This section looks for the biaxial strain in its plane at which the film height of CoNiBr4 (single layer) is 2.82 Å, within 0.01 Å. All runs use PBE in VASP. The accessible settings are limited to 0, +0.75, +1.5 and +2.25 %, and no intermediate values can be run.

The first run, at 0 %, gives 2.88 Å.

With the first run at the end of the available range and its result too high, all remaining candidates lie on one side. +1.5 % is tried next and gives 2.82 Å. This is within the tolerance of the target, and the search ends.